Finding the biaxial strain in the (001) plane that gives CsPbCl3 (cubic perovskite) a chosen volume per atom

Runs with SevenNet-0 in SevenNet 0.13.0 are used to find the biaxial strain in the (001) plane that brings the volume per atom of CsPbCl3 (cubic perovskite) to 36.9 Å³, within 0.1 Å³. Calculations are available only at -1.6, -0.8, 0, +0.8 and +1.6 %.

Starting at 0 %, the value is 37.8 Å³. So far the result is too high, and stretching a crystal usually gives it more volume. The search therefore continues with -1.6 %, giving 37.0 Å³. At -1.6 %, with 37.0 Å³, the target of 36.9 Å³ is met after two runs.